### Selecting from crystals of space group P4/mmm by density of states near the Fermi level

Which of 14 crystals of space group P4/mmm has a density of states near the Fermi level of 0.644 states/eV per atom, to within 0.020 states/eV per atom? We calculate the density of states near the Fermi level with rSCAN in GPAW 26.7.0, one candidate at a time. Before these calculations, the structures were relaxed with a different method, PBEsol.

Before any calculation, we already know the mean atomic mass of each candidate, as listed below.

| candidate | mean atomic mass (u) |
|---|---|
| MgAlHC | 16.1 |
| ZrZn2Ga | 72.9 |
| FeAuPt2 | 160.7 |
| NbWSi4 | 64.8 |
| ZrZn2Al | 62.2 |
| AlBiN2 | 66.0 |
| FeNiPt2 | 126.2 |
| CaHfAu2Sn4 | 135.9 |
| MgScHC | 20.6 |
| ZrZn2In | 84.2 |
| WMoSi4 | 65.4 |
| ZnAg | 86.6 |
| AgRu | 104.5 |
| NiCu5 | 62.7 |

Among crystals of space group P4/mmm, a higher mean atomic mass has mostly gone together with a higher density of states near the Fermi level in earlier results, and this guides our choice.

1. The first candidate is ZrZn2Ga, and its density of states near the Fermi level comes out as 0.289 states/eV per atom.
2. This is too low, so we turn to a crystal with a higher mean atomic mass: FeNiPt2, whose mean atomic mass is 126.2 u. It gives 0.552 states/eV per atom.
3. The last two results, joined by a straight line, reach the target at a mean atomic mass of roughly 144.8 u. CaHfAu2Sn4, with 135.9 u, is the nearest candidate left, and its result is 0.459 states/eV per atom.
4. Here the rule of thumb fails: the result for CaHfAu2Sn4 moved away from the target. The mean atomic mass alone does not fix the outcome, and we keep searching. Since we are below the target, we choose a crystal with a higher mean atomic mass. FeAuPt2, at 160.7 u, gives 0.634 states/eV per atom.

This crystal meets the requirement, which completes the search.